Which of 13 crystals of space group R-3m has an elastic constant C13 of 18.8 GPa, within a tolerance of 1.0 GPa? To answer this, the elastic constant C13 of individual candidates is calculated in turn with PBEsol in VASP.

For each candidate, the mean nearest-neighbour distance has been determined in previous calculations, as summarised in the table below.

| candidate | mean nearest-neighbour distance (Å) |
|---|---|
| RbYS2 | 2.8769 |
| LiIn3O2 | 2.0023 |
| P | 2.3076 |
| MgCdSe2 | 2.7593 |
| Mg2ZnCdS4 | 2.5821 |
| Na2HCl | 2.5885 |
| CsLaS2 | 3.0413 |
| BaMgS2 | 2.8079 |
| LiAg3H4F8 | 1.4305 |
| Bi4Se3 | 2.9540 |
| RbYTe2 | 3.2043 |
| RbScSe2 | 2.8791 |
| ScZn2Al3O8 | 1.9389 |

The choice of candidates draws on earlier results for crystals of space group R-3m, which indicate that a larger mean nearest-neighbour distance mostly goes together with a lower elastic constant C13.

As the first candidate, RbScSe2 is calculated, yielding an elastic constant C13 of 25.4 GPa.

This value is too high, so a crystal with a larger mean nearest-neighbour distance is considered next: CsLaS2, whose mean nearest-neighbour distance is 3.0413 Å. It gives 25.1 GPa.

To lower the result, a candidate with a larger mean nearest-neighbour distance is selected, namely RbYTe2 (3.2043 Å). It yields 19.2 GPa.

The result matches the target of 18.8 GPa within the tolerance, so this crystal is identified as the one sought.